## Target density among crystals of space group Cmcm

The aim is to find, among 9 crystals of space group Cmcm, one with a density of 5.17 g/cm³ (tolerance 0.20 g/cm³). Candidates are calculated one by one using PET-MAD-S 1.6+D3(BJ) in UPET 0.3.1.

The table below gives the known mean atomic mass for every candidate.

| candidate | mean atomic mass (u) |
|---|---|
| TiSe5 | 73.79 |
| LiC2N3 | 12.16 |
| KCuO2 | 33.66 |
| CuC2N3 | 21.60 |
| KAuO2 | 67.02 |
| AuC2N3 | 43.84 |
| SrHfO3 | 62.82 |
| AgC2N3 | 28.99 |
| Ta3N5 | 76.61 |

For crystals of space group Cmcm, earlier results link a higher mean atomic mass to a higher density in most cases, so candidates were chosen with this in mind.

The search begins with LiC2N3, whose density comes out at 1.82 g/cm³.

With the result too low, the next choice is AuC2N3, which has a higher mean atomic mass (43.84 u). The calculation gives 5.36 g/cm³.

The search ends with this crystal, whose result is within the tolerance.